Which biaxial strain in the (0001) plane brings the Fermi velocity of HfMoN2 (P-6m2) to 2.54 ×10⁵ m/s, within 0.02 ×10⁵ m/s? r2SCAN calculations in the unnamed code are made at several settings to find out. The available settings are limited to -2, -1, 0, +1 and +2 %.

The first run, at 0 %, gives 2.64 ×10⁵ m/s. Since the value is too high and its trend unknown, the next run goes to +2 % and gives 2.90 ×10⁵ m/s. A linear estimate points to roughly -0.8 %, so the next run is at the nearest setting, -1 %. It gives 2.53 ×10⁵ m/s. The target of 2.54 ×10⁵ m/s is met within the tolerance, and the search is complete.